# Selecting among crystals that contain silicon by minimum direct gap

Among 12 crystals that contain silicon, one with a minimum direct gap of 5.947 eV is wanted, to within 0.100 eV. The minimum direct gap is obtained for each candidate in turn with PW91, using GPAW 26.7.0. The structures used had previously been relaxed with PBE. The search is guided by the mean atomic mass, known for all candidates and given below.

| candidate | structure | mean atomic mass (u) |
|---|---|---|
| TiSiO4 | F-43m | 23.3 |
| ZnSiP2 | I-42d | 38.9 |
| SiGeO4 | Cmmm | 27.5 |
| Zr2SiGeO8 | R3m | 34.3 |
| Si5GeN8 | Pm | 23.2 |
| SiO2 | P6_222 | 20.0 |
| TiSiO4 | C2 | 23.3 |
| ZrHfSi2O8 | I-4 | 37.8 |
| MgSiN2 | Pna2_1 | 20.1 |
| Zr2SiGeO8 | I-4 | 34.3 |
| HfSiC2 | P3m1 | 57.6 |
| ZnSiCl6 | R-3 | 38.3 |

In earlier results for crystals that contain silicon, a smaller minimum direct gap was mostly found where the mean atomic mass was higher. This relation, limited to crystals that contain silicon, is used to select candidates.

The search starts with SiGeO4, which gives 2.686 eV. Too low, so the search moves to a lower mean atomic mass. SiO2, at 20.0 u, yields 5.971 eV. This crystal matches the target within the tolerance and is the one sought.